This search aimed to find the biaxial strain in the plane normal to [001] that brings the shortest interatomic distance of AlN (zinc blende) to 1.918 Å, within 0.001 Å. All runs used PBE in the unnamed code. Calculations could be set up at 0, +1, +2 and +3 % and at no other settings.

Starting at 0 %, we obtained 1.907 Å. Because stretching a crystal usually moves its atoms apart and the last result was too low, the next setting followed directly: +1 %. Its run gave 1.913 Å.

The last two runs, joined by a straight line, pointed to about +1.8 %. The next run was at +2 %, the nearest available setting, and gave 1.918 Å. This was close enough to 1.918 Å, which ended the search after three runs.